For 10 films that contain scandium, the task is to find one whose ionisation energy equals 3.45 eV within 0.20 eV, by calculating the ionisation energy of single candidates in the unnamed code with r2SCAN+D3(BJ)-ATM. The following values of band gap were taken from earlier calculations on the candidates.

```
candidate	crystal structure	film	band gap (eV)
YSc2N3(001)	Cmcm	7.0 Å	0.69
Sc3InN4(110)	P4/mmm	9.1 Å	1.43
ScHfTaO6(100)	P4_2nm	7.2 Å	3.86
Sc6TeO12(11-20)	R-3	9.2 Å	3.80
LaScO3(001)	Pnma	8.5 Å	4.06
ScAlN2(110)	P4/mmm	6.4 Å	1.73
ScIn2Cu3O6(010)	C2/m	14.8 Å	0.84
ScVO4(001)	I4_1/a	10.6 Å	2.78
Sc4InN5(110)	I4/mmm	6.8 Å	1.37
CuScO2(11-20)	R-3m	8.0 Å	2.47
```

Earlier results for films that contain scandium show that those with a larger band gap mostly have a higher ionisation energy. This is used to guide the choice of candidates. ScAlN2(110) was calculated first and yielded 3.67 eV. To bring the value down, the search moved to a smaller band gap: Sc3InN4(110), with 1.43 eV, gave 4.03 eV. The value obtained for Sc3InN4(110) runs counter to the rule of thumb, indicating that the band gap is not all that matters. The search is therefore continued. As the last result is too high, ScIn2Cu3O6(010), with a smaller band gap (0.84 eV), was calculated next and gave 4.27 eV. The result for ScIn2Cu3O6(010) moved away from the target, contrary to the rule of thumb, so the band gap is evidently not the only factor. The search continues. Since the value was above the target, YSc2N3(001) was tried next, with a smaller band gap of 0.69 eV. The result was 3.36 eV. This crystal reproduces 3.45 eV within the tolerance and is therefore the one that was looked for.